Using LDA in GPAW, we search for the biaxial strain in the (0001) plane at which the density of states near the Fermi level of PtMoTe4 (P-6m2) lies within 0.01 states/eV per atom of 0.52 states/eV per atom. The calculations were done on structures relaxed beforehand with a separate method, rev-vdW-DF2. Runs are available only at -2, -1, 0, +1 and +2 %, and no intermediate settings may be used.

Starting at -1 %, we find 0.43 states/eV per atom. This is too low, and a single run does not tell us which way to go, so we make a second run at +1 %. It gives 0.50 states/eV per atom.

A linear estimate from the last two points puts the target at roughly +1.6 %, so the next run is at +2 %, the nearest setting we can use. It yields 0.55 states/eV per atom. Both neighbouring settings, +1 % and +2 %, miss the target of 0.52 states/eV per atom, one from each side, and neither comes within the tolerance. We therefore take the closer, +1 %, with 0.50 states/eV per atom. A linear estimate between the two results suggests that the target would be met at about +1.4 %, a setting not among those available.